I searched 14 crystals that contain scandium for a band gap of 3.3 eV within 0.2 eV. The band gap of each candidate was computed individually with G0W0@PBE in VASP 6.6.1. I took the structures from an earlier relaxation with PBE.

Below, each candidate is listed with its mean atomic mass, which is already known.

| candidate | structure | mean atomic mass (u) |
|---|---|---|
| MgScGaO4 | R3m | 29.0 |
| Sc2AlInO6 | R3 | 32.8 |
| ScBO3 | R-3c | 20.8 |
| ScInSi2O7 | C2 | 29.8 |
| ScAlP2 | P3m1 | 33.5 |
| RbScCdN2 | P-4m2 | 54.2 |
| YSc2AlO6 | R3 | 30.2 |
| ScAl3B2N6 | P3m1 | 19.3 |
| YSc2InN4 | Pmm2 | 43.7 |
| SrSc2PbO6 | R32 | 48.1 |
| Sc3AlGa2N6 | P3m1 | 32.1 |
| SrSc2HfO6 | P4/mmm | 45.2 |
| ScAlN2 | P-6m2 | 25.0 |
| ScInO3 | P6_3/mmc | 41.6 |

Earlier results show a tendency among crystals that contain scandium: a higher mean atomic mass mostly goes with a smaller band gap. This served as a guide for the choice.

I began with YSc2AlO6, which gave 6.6 eV. To bring the value down, I chose SrSc2PbO6, whose mean atomic mass is higher at 48.1 u. Its result was 0.8 eV. I estimated the required mean atomic mass at about 40.4 u with a straight line through the last two points. ScInO3, at 41.6 u, was the closest match left and gave 3.3 eV. That places the crystal within the tolerance, and the search among the candidates ended there.